The 11 candidates are crystals of space group C2/m, and the aim is a volume per atom of 9.6 Å³ within 0.7 Å³. Calculations use SevenNet-l3i5+D3(BJ) in SevenNet, one candidate per run.

Known in advance for all candidates is the mean atomic mass, given in the following table.

```
candidate  mean atomic mass (u)
YInN2                      57.9
ScInCu2O4                  43.9
ScInN2                     46.9
Y2SiGeO7                   35.5
Sb2TeSe4                   98.1
ZrHf3S8                    73.6
Bi2Te2O                   137.8
Mg4NiO5                    23.6
SnH4N2F2                   21.0
Ga4GeO8                    36.9
LaAlCu2O4                  44.6
```

Earlier results for crystals of space group C2/m show that those with a higher mean atomic mass mostly have a larger volume per atom. This was used to guide the choice.

First candidate: Sb2TeSe4. Result: 31.5 Å³. The result is too high, so a crystal with a lower mean atomic mass is taken next: Mg4NiO5, with 23.6 u. It gives 9.2 Å³. The target of 9.6 Å³ is met by this crystal. The search is complete after two runs.